Among 8 films with (10-10) faces, the aim was an ionisation energy of 3.347 eV to within 0.100 eV. Each candidate was calculated in turn with HSE06 in VASP.

Earlier calculations had given the band gap for every candidate, as listed below.

```
candidate,crystal structure,film,band gap (eV)
GaSiO3(10-10),P-31m,8.1 Å,4.6
AlCuO2(10-10),P6_3/mmc,12.3 Å,2.9
MgZn3Cd2S6(10-10),P31m,17.6 Å,3.2
In2S3(10-10),R-3c,7.6 Å,2.6
ScGaN2(10-10),R-3m,4.5 Å,0.8
SiSn(10-10),P-3m1,"11.0 Å, H-capped",1.3
Mg3N2(10-10),P6_3/mmc,12.0 Å,1.3
CsIBr2(10-10),R-3m,14.8 Å,3.0
```

In earlier results for films with (10-10) faces, the ionisation energy was mostly higher when the band gap was larger. The candidates were chosen with this in mind.

The first candidate was AlCuO2(10-10), with an ionisation energy of 5.519 eV.

Since the result was too high, we chose SiSn(10-10), with a smaller band gap of 1.3 eV. It gave 4.814 eV.

Too high: the next choice was ScGaN2(10-10), whose band gap was smaller at 0.8 eV. The result was 3.321 eV.

This crystal was the one sought, which ended the search.